At which biaxial strain in the (001) plane does the in-plane stress of HfReTe2S2 (Imm2) reach 1.420 GPa, within 0.200 GPa? This is answered with PET-MAD-S 1.6 calculations in UPET. Runs are available only at -2, -1, +1 and +2 %.

The first run, at -2 %, gives -1.929 GPa.

The value is too low. Since more stretching needs more tensile stress, the next setting is +1 %, which gives 0.797 GPa.

The last two runs, joined by a straight line, put the target near +1.7 %. The run at +2 %, the closest setting available, gives 1.520 GPa.

The target was 1.420 GPa. This result is within tolerance, and the search stops here.